### Locating a chosen formation energy among crystals of space group Pmmn

Among 11 crystals of space group Pmmn, we seek one with a formation energy of −0.612 eV/atom within 0.100 eV/atom. The calculations use LDA as implemented in Quantum ESPRESSO, one candidate at a time.

Previous calculations provide the volume per atom for all candidates. The table below collects them.

| candidate | volume per atom (Å³) |
|---|---|
| Ti3AlCu2 | 14.01 |
| Ag2PdSn | 16.54 |
| ZrGeO4 | 10.21 |
| ZrHfO4 | 10.69 |
| ScAlN2 | 9.56 |
| Ni3Mo | 11.11 |
| YScN2 | 12.45 |
| ScInN2 | 11.53 |
| ZrTiO4 | 10.08 |
| ZrSiO4 | 9.84 |
| Ti3Cu2Ag | 14.15 |

The choice of candidates follows a trend in earlier results for crystals of space group Pmmn. There, a larger volume per atom mostly comes with a higher formation energy. The search begins with ZrTiO4. Its formation energy is −3.539 eV/atom. The result undershoots. A larger volume per atom should help, so we take Ti3Cu2Ag (14.15 Å³). It returns −0.120 eV/atom. The last two results define a straight line. It meets the target at a volume per atom of roughly 13.56 Å³. We take Ti3AlCu2 (14.01 Å³), the nearest candidate left, and obtain −0.215 eV/atom. The result is too high. We therefore pick a crystal with a smaller volume per atom: YScN2, at 12.45 Å³. It gives −2.154 eV/atom. A total of four runs did not yield the wanted crystal. The search rule, together with these results, points to a volume per atom between 12.45 Å³ and 14.01 Å³. None of the untried candidates has a volume per atom within these bounds. The result closest to the target was that of Ti3AlCu2, at −0.215 eV/atom.